We have 9 tin-doped crystals and want one whose substitution energy is 1.5 eV, give or take 0.2 eV. We calculate the substitution energy for one candidate after another with r2SCAN+D3(BJ) in the unnamed code.

From earlier calculations we already have the distance to the site's neighbours of each candidate, and we put them in a table.

| candidate | crystal structure | defect | mean distance to neighbours (Å) |
|---|---|---|---|
| Bi3Se4 | R-3m | Sn-doped, cell of 28 atoms | 3.036 |
| Ti2GaC | P6_3/mmc | Sn-doped, cell of 32 atoms | 2.960 |
| SbTe | P-3m1 | Sn-doped, cell of 48 atoms | 3.109 |
| Ba2MgGa7 | P-4m2 | Sn-doped, cell of 40 atoms | 2.762 |
| YSc2InN4 | I-4m2 | Sn-doped, −0.75% biaxial strain in the (001) plane, cell of 40 atoms | 2.275 |
| InHg | R-3m | Sn-doped, +2.4% biaxial strain in the (0001) plane, cell of 32 atoms | 3.025 |
| MoSe2 | P6_3/mmc | Sn-doped, cell of 24 atoms | 2.664 |
| Zr2Ti3N5 | R-3m | Sn-doped, cell of 40 atoms | 2.168 |
| TiAl2O5 | Cmcm | Sn-doped, cell of 48 atoms | 2.031 |

We lean on a trend from earlier results. In tin-doped crystals, the ones with a larger distance to the site's neighbours mostly show a lower substitution energy, and that tells us where to look. We try Sn-doped Zr2Ti3N5 first and find 6.7 eV. Too high. We move to a larger distance to the site's neighbours and take Sn-doped Ti2GaC, whose distance to the site's neighbours is 2.960 Å. It gives -0.2 eV. The linear estimate from our last two results points to a distance to the site's neighbours of about 2.765 Å. We take Sn-doped Ba2MgGa7, nearest at 2.762 Å, and get -0.1 eV. That is too low, so we pick a crystal with a smaller distance to the site's neighbours: Sn-doped MoSe2, at 2.664 Å, which gives 4.6 eV. The target is 1.5 eV, and the results plus the guiding rule place the wanted distance to the site's neighbours somewhere between 2.664 Å and 2.762 Å. When we check the candidates we have not run yet, none of them has a distance to the site's neighbours in that band. The search therefore ends here, with Sn-doped Ba2MgGa7 closest at -0.1 eV.